The search covers 12 films with (10-11) faces. Target: a surface energy of 3.223 J/m², within 0.050 J/m². Each run is one PBE calculation in VASP for one candidate. Earlier calculations give the mean nearest-neighbour distance of each candidate:

<table>
<tr><th>candidate</th><th>crystal structure</th><th>film</th><th>mean nearest-neighbour distance (Å)</th></tr>
<tr><td>In2O3(10-11)</td><td>R-3c</td><td>4.6 Å</td><td>2.0933</td></tr>
<tr><td>LaGa2(10-11)</td><td>P6/mmm</td><td>5.7 Å</td><td>2.7933</td></tr>
<tr><td>Al4Co(10-11)</td><td>R-3m</td><td>9.8 Å</td><td>2.5232</td></tr>
<tr><td>NaIn2(10-11)</td><td>P6/mmm</td><td>11.1 Å</td><td>3.1064</td></tr>
<tr><td>AlAg(10-11)</td><td>R-3m</td><td>10.2 Å</td><td>2.7096</td></tr>
<tr><td>Al(10-11)</td><td>P6_3/mmc</td><td>7.8 Å</td><td>2.8009</td></tr>
<tr><td>Al4C3(10-11)</td><td>R-3m</td><td>11.5 Å</td><td>1.9635</td></tr>
<tr><td>Mg(10-11)</td><td>R-3m</td><td>11.0 Å</td><td>3.1395</td></tr>
<tr><td>In2Sb3(10-11)</td><td>P-3m1</td><td>10.7 Å</td><td>2.9915</td></tr>
<tr><td>B6P(10-11)</td><td>R-3m</td><td>9.5 Å</td><td>1.7557</td></tr>
<tr><td>Al3Cu2(10-11)</td><td>R-3m</td><td>4.9 Å</td><td>2.4746</td></tr>
<tr><td>BaCd2P2(10-11)</td><td>P-3m1</td><td>3.4 Å</td><td>2.7205</td></tr>
</table>

Among films with (10-11) faces, earlier results link mean nearest-neighbour distance and surface energy: those with a larger mean nearest-neighbour distance mostly have a lower surface energy. This helps us pick.

The first candidate is Al(10-11). Its surface energy comes out at 0.874 J/m². Too low. We move to a smaller mean nearest-neighbour distance and pick B6P(10-11), whose mean nearest-neighbour distance is 1.7557 Å. This gives 3.238 J/m². So this is the crystal we were looking for.